The aim was to find the biaxial strain in the (010) plane at which the mean nearest-neighbour distance of AlIn4As4P (Cm) reached 2.528 Å within 0.002 Å. This was determined from PET-OMAD-S calculations in UPET. The grid of settings comprised -3, -2, -1 and 0 % only.

The initial setting was 0 %, giving 2.541 Å. The value obtained so far was too high. Since stretching a crystal usually moves its atoms apart, the next run used -2 %, which gave 2.517 Å. From the last two points, a linear estimate put the target at roughly -1.1 %. The closest setting, -1 %, was used next and gave 2.529 Å. This was within the tolerance, and the search ended.